Adjusting biaxial strain in the (001) plane to reach a target volume per atom in Ba2HfTiO6 (P4mm)

A series of PBEsol calculations in VASP 6.6.1 was undertaken to establish the biaxial strain in the (001) plane at which the volume per atom of Ba2HfTiO6 (P4mm) lies within 0.050 Å³ of 13.127 Å³. Calculations can be carried out only at the following settings: -3, -1.5, 0, +1.5 and +3 %.

The initial run was made at +3 % and produced 14.162 Å³. The value obtained so far is too high. Since stretching a crystal usually gives it more volume, the next run was made at 0 %, which gives 13.610 Å³. A linear estimate from the last two results places the target at about -2.6 %. The run was made at -3 %, the closest setting available, and yielded 13.151 Å³. The result is within the tolerance, so no further runs are required.

For reference, all runs reported so far are summarised in the table below, in order of execution.

\begin{tabular}{lr}
\hline
strain (\%) & volume per atom (Å³) \\
\hline
3 & 14.162 \\
0 & 13.610 \\
-3 & 13.151 \\
\hline
\end{tabular}